Which biaxial strain in its plane brings the mean nearest-neighbour distance of ZrHfSe4 (single layer) to 2.679 Å? We accept results within 0.001 Å. Each run is done with UPET at the PET-OMAD-S level. The list of possible settings is fixed: 0, +1, +2 and +3 %. Runs at other settings are not possible.

At +1 %, the first calculation gives 2.666 Å. So far the result is too low. From physics, stretching a crystal usually moves its atoms apart. The next setting is chosen on the side this points to. +3 % gives 2.679 Å. This matches 2.679 Å within the tolerance. No further runs are needed.